## Tuning the Fermi velocity of HfTiCN (P4/mmm) by adjusting the biaxial strain in the (001) plane

Calculations with PBEsol, run in Quantum ESPRESSO, are used to find the biaxial strain in the (001) plane that brings the Fermi velocity of HfTiCN (P4/mmm) to 7.08 ×10⁵ m/s, allowing 0.02 ×10⁵ m/s either way. Only certain settings are open to the calculations here, namely -2, -1, 0, +1 and +2 %.

A first calculation at 0 % comes out at 6.94 ×10⁵ m/s. So far the value is too low, and with a single run there is no telling which direction helps. At -2 %, the second run gives 7.18 ×10⁵ m/s. If the last two results are joined by a straight line, the target lies at about -1.2 %. The nearest setting available, -1 %, gives 7.07 ×10⁵ m/s. That lies within the tolerance, and no further runs are needed.